## Finding the strain along [100] under uniaxial stress that gives W2TeS3 (Imm2) a chosen minimum direct gap

At which strain along [100] under uniaxial stress does the minimum direct gap of W2TeS3 (Imm2) come to 0.74 eV? The tolerance is 0.01 eV. To answer this, I ran PBE+D3(BJ) calculations in VASP. Results can be computed for -0.5, 0, +0.5 and +1 %, but not for any other setting.

At +1 %, the first run gives 0.70 eV. The first result, taken at the outermost setting, was under the target. The search can only move one way from there, so 0 % followed, giving 0.77 eV. The last two runs define a straight line. This line reaches the target at roughly +0.43 %. The run at the nearest setting, +0.5 %, gives 0.74 eV. This value is close enough to 0.74 eV. No further runs are needed.

Here are all the runs in the order they were carried out.

| strain (%) | minimum direct gap (eV) |
|---|---|
| 1 | 0.70 |
| 0 | 0.77 |
| 0.5 | 0.74 |